At which pressure does the mean nearest-neighbour distance of CoNi4Cu2Pt (P3m1) come to 2.4302 Å, within 0.0010 Å? The following runs with PBEsol in VASP settle this. The workflow can run calculations only at 0, 2.5, 5 and 7.5 GPa.

The first run, at 0 GPa, gives 2.4564 Å.

The next run uses 2.5 GPa. It was chosen because the value so far is too high and because pressure usually brings the atoms closer together. The result is 2.4471 Å.

From a straight line through the last two points, the target should lie near 7.0 GPa. The nearest setting we can use is 7.5 GPa, and it gives 2.4299 Å.

With that, the target is reached within the tolerance and the workflow stops.